Which pressure gives GaInN2 (P6_3mc) a minimum direct gap of 0.359 eV, within 0.009 eV? Runs with vdW-DF2 in SIESTA 5.4.2 are carried out until this is settled. The calculations use structures that had previously been relaxed with PBEsol. Calculations can be carried out only at the following settings: 0, 2, 4, 6 and 8 GPa.

The run at 0 GPa serves as a starting point and gives 0.314 eV. An extreme setting was tried first. Its result falls short of the target, which leaves settings on one side only. Next: 2 GPa, with 0.361 eV. Since this is within the tolerance, the search is complete. By interpolation, the setting giving exactly 0.359 eV is about 1.91 GPa.